The aim here is to find the biaxial strain in the (10-10) plane at which the in-plane stress of SiC (P3m1) reaches −7.2 GPa, within 0.7 GPa. Calculations with EDIP in LAMMPS 22 Jul 2025 provide the answer. Runs are available at -1.5, -0.75, +0.75 and +1.5 % and at no other settings.

A first calculation at −0.75 % yields −3.7 GPa. It is known that more stretching needs more tensile stress. Since the value found so far is too high, the search shifts accordingly to −1.5 %, where the result is −7.6 GPa. That is within the tolerance, so the search ends there, after two runs. Between the runs, the value would hit exactly −7.2 GPa at about −1.423 %.